Question: which of 14 crystals that contain carbon has a Debye temperature of 228 K, within 20 K? Debye temperature was calculated one candidate at a time with PET-MAD-S 1.6+D3(BJ) in UPET 0.3.1. Each candidate already has a calculated mean nearest-neighbour distance from earlier work. These are the values:

| candidate | structure | mean nearest-neighbour distance (Å) |
|---|---|---|
| Rb4PdPtC4 | C2/m | 2.14 |
| SiC | zinc blende | 1.88 |
| ZrSiC2 | R3m | 1.97 |
| GeC | wurtzite | 1.97 |
| GeC | P3m1 | 1.97 |
| Al2CS | P3m1 | 2.03 |
| Hf2TiSi3C6 | Cm | 1.94 |
| Ca4CI4 | I4/mmm | 2.93 |
| Si2Ge2SnC | P3m1 | 2.18 |
| GeC | zinc blende | 1.97 |
| BaCd2SeC | P3m1 | 2.56 |
| Si4PbC5 | I-4m2 | 1.93 |
| In2CS | P3m1 | 2.27 |
| SnC | zinc blende | 2.18 |

Earlier results for crystals that contain carbon show that those with a larger mean nearest-neighbour distance mostly have a lower Debye temperature. That guides the choice here.

First candidate: Hf2TiSi3C6, with a Debye temperature of 494 K.

That is above target. Next is In2CS, with a larger mean nearest-neighbour distance of 2.27 Å. Result: 291 K.

Since the value is too high, a larger mean nearest-neighbour distance is needed. BaCd2SeC, with 2.56 Å, gives 261 K.

A linear estimate through the last two runs gives about 2.88 Å in mean nearest-neighbour distance. The closest candidate not yet run is Ca4CI4, at 2.93 Å. It gives 247 K.

That is close enough to 228 K to be within the tolerance, so this crystal is the one sought.